The question for WO3 (P4/ncc) is which biaxial strain in the (001) plane gives a mean nearest-neighbour distance of 1.8193 Å within 0.0008 Å. Runs with r2SCAN in the unnamed plane-wave code settle it. The available runs cover -2, -1, 0 and +2 % and no other settings.

We start at -2 % and obtain 1.8103 Å.

So far the result is too low. It is known that stretching a crystal usually moves its atoms apart. This points to -1 % as the next setting, which yields 1.8142 Å.

From the last two runs, a linear estimate gives +0.3 %. At 0 %, the closest available setting, the result is 1.8175 Å.

The change was in the right direction but too small. The next run, at +2 %, yields 1.8214 Å.

Between the neighbouring settings 0 % and +2 %, the result passes 1.8193 Å, but neither setting lands within the tolerance. The best available is 0 %, which gives 1.8175 Å. Interpolating linearly between the two results gives an estimate of about +0.9 %.